Pressure required for a given mean nearest-neighbour distance in ZnTe (zinc blende)

For ZnTe (zinc blende), the pressure is varied until the mean nearest-neighbour distance comes to 2.63 Å within 0.01 Å. Method: PET-OMAD-S, program: UPET. Runs are possible only at the following settings: 0, 1.5, 3 and 4.5 GPa.

Run 1, at 1.5 GPa: 2.61 Å.

Because pressure usually brings the atoms closer together, and the value obtained so far is too low, the search was moved to 0 GPa. This run gave 2.63 Å. This falls within the tolerance, so no further settings were tried.